## Finding the biaxial strain in the (001) plane that gives Pt (fcc) a chosen Fermi velocity

Using PBEsol in the unnamed plane-wave code, I searched for the biaxial strain in the (001) plane at which Pt (fcc) has a Fermi velocity of 4.322 ×10⁵ m/s, with a tolerance of 0.005 ×10⁵ m/s. The calculations were limited to the settings -3, -1.5, 0, +1.5 and +3 %. Any answer therefore refers to one of these values rather than to a point in between.

Starting at 0 % gives a value of 4.312 ×10⁵ m/s. The result is too low, and a second point is needed to know which way to go. At +1.5 % the value is 4.238 ×10⁵ m/s.

Going the other way, to -1.5 %, gives 4.324 ×10⁵ m/s. The result is within the tolerance of the target, so the search finished after three runs. Interpolation between the runs places exactly 4.322 ×10⁵ m/s at about -1.25 %.